The goal is a substitution energy of 1.5 eV, within 0.2 eV. There are 8 lead-doped crystals to choose from, and each is calculated with r2SCAN in VASP 6.6.1 only when needed.

Before starting, look at the distance to the site's neighbours of the candidates, which earlier calculations provide:

| candidate | crystal structure | defect | mean distance to neighbours (Å) |
|---|---|---|---|
| LaYAl2O6 | R32 | Pb-doped, cell of 40 atoms | 2.22 |
| Ga3AlN4 | P-43m | Pb-doped, cell of 32 atoms | 2.25 |
| CsAl3 | I-4m2 | Pb-doped, cell of 24 atoms | 2.81 |
| AlIn3PN3 | P3m1 | Pb-doped, cell of 32 atoms | 2.32 |
| InF3 | R-3c | Pb-doped, cell of 32 atoms | 2.23 |
| Al2GaCo3 | P4/mmm | Pb-doped, cell of 24 atoms | 2.58 |
| Ba2TaBiO6 | R-3 | Pb-doped, cell of 40 atoms | 2.33 |
| AlAgS2 | I-42d | Pb-doped, cell of 32 atoms | 2.66 |

Earlier results for lead-doped crystals show that those with a larger distance to the site's neighbours mostly have a lower substitution energy, and this guides the choice.

We start with Pb-doped Ga3AlN4. Its substitution energy comes out as 6.5 eV.

That is too high, so the next candidate should have a larger distance to the site's neighbours: Pb-doped CsAl3, with 2.81 Å. It gives 0.0 eV.

Drawing a straight line through the last two results gives a distance to the site's neighbours of about 2.68 Å. The closest remaining candidate is Pb-doped AlAgS2, at 2.66 Å, which gives 3.2 eV.

Here the search comes to an end without finding a suitable crystal. Based on the results and on the rule used to choose candidates, a distance to the site's neighbours between 2.66 Å and 2.81 Å would be needed, but none of the untried candidates has one. For reference, the closest result was for Pb-doped CsAl3, at 0.0 eV.